At which biaxial strain in the (001) plane does W3MoO12 (P4) have a band gap of 2.490 eV, within 0.040 eV? The calculations below, done with HSE06@PBE in GPAW 26.7.0, answer this. The geometries come from a prior relaxation with PBE. We can only run the calculations at -1.5, -0.75, 0, +0.75 and +1.5 %.

The first run, at 0 %, gives 2.054 eV. Since the result is too low and a single run shows no direction, I ran -1.5 % next. It gives 2.487 eV. That is close enough to 2.490 eV, so no further runs are needed.